For GaAs (zinc blende), the share of As replaced by Sb giving a volume per atom of 28.4 Å³, within 0.3 Å³, was sought. The runs used CHGNet 0.3.0 in the chgnet package. Runs were available for 0, 25, 50, 75 and 100 %, and only for these.

At 100 %, the starting point, the result was 30.0 Å³. The value from the first run was too high. That run had used an extreme setting, so all remaining settings lay on one side of it, and 75 % came next, giving 28.3 Å³. This lay close enough to 28.4 Å³, and the search was ended after two runs.